Data on crystals that contain indium: selection by band gap

Which of 10 crystals that contain indium has a band gap of 1.70 eV, within 0.07 eV? The band gap is calculated for one candidate at a time, with PBE in Quantum ESPRESSO. The crystal structures had been relaxed with PBEsol before these calculations. For all candidates, the mean atomic mass is known beforehand. The values are listed below.

| candidate | mean atomic mass (u) |
|---|---|
| InNi2Ag (Heusler) | 85 |
| GaIn2BiO6 (R3) | 60 |
| Sr2Zn4InTl (R-3m) | 94 |
| InSb (wurtzite) | 118 |
| In3Pd2 (P-3m1) | 111 |
| InP (wurtzite) | 73 |
| LaInRh2Bi (I4mm) | 134 |
| InAlN2 (Pm) | 42 |
| ScInN2 (Cm) | 47 |
| AlIn3N4 (P3m1) | 53 |

The choice was guided by earlier results for crystals that contain indium, in which the band gap is mostly smaller where the mean atomic mass is higher.

The first candidate is In3Pd2, and its band gap comes out as 0.00 eV. The last value lies below the target. Moving to a lower mean atomic mass, InAlN2 (42 u) is calculated, and 1.71 eV is obtained. The target 1.70 eV is thereby met, so this crystal was taken as the one looked for.